We looked for a crystal among 11 crystals of three elements whose electronic permittivity is 4.12, with a tolerance of 0.40. Each candidate was calculated in turn with PBE+D3(BJ) in VASP. Here are the band gaps of all the candidates, as found in earlier calculations.

| candidate | structure | band gap (eV) |
|---|---|---|
| MgB2F8 | P-3m1 | 8.2 |
| MoTeSe | P6_3mc | 0.6 |
| MoSeS | P6_3mc | 0.7 |
| CaH2O2 | P-3m1 | 4.3 |
| YScO3 | P3m1 | 3.6 |
| BeIBr | Ima2 | 4.5 |
| SbPO4 | P2_1/m | 4.0 |
| LiScBr4 | Cmmm | 2.1 |
| AlClO | Pmmn | 5.8 |
| Mg2Br3Cl | P2/m | 4.6 |
| Au2BrCl | I-4m2 | 1.6 |

Previous results for crystals of three elements suggest that the band gap and the electronic permittivity tend to move in opposite directions: a larger band gap mostly means a lower electronic permittivity. We let this guide our choice.

1. We started with MgB2F8, which gives 1.80.
2. Since this is too low, the next candidate should have a smaller band gap. We chose AlClO (5.8 eV) and got 3.07.
3. Following a straight line through the last two points, the target should be at a band gap of roughly 3.8 eV. YScO3 (3.6 eV) is the closest remaining candidate, and it gives 4.77.
4. The linear estimate from the last two results is a band gap of about 4.4 eV. We chose BeIBr, the nearest of those left at 4.5 eV, and got 3.47.
5. A linear estimate based on the last two results gives a band gap of about 4.0 eV. Of the remaining crystals, SbPO4 is closest at 4.0 eV, and its result is 3.84.

So this is the crystal we were looking for.